At which share of Ga replaced by Al does GaSb (zinc blende) attain a lattice parameter a of 6.267 Å, within 0.001 Å? LAK calculations in VASP 6.6.1 address this. The accessible settings are limited to 0, 25, 50, 75 and 100 %.

We start at 50 % and obtain 6.263 Å. Below target after one run, the search continues at 75 %, with a result of 6.265 Å. The last step went the right way but not far enough, so 100 % is next. It gives 6.267 Å. Since this matches the target of 6.267 Å within the tolerance, no further runs are needed.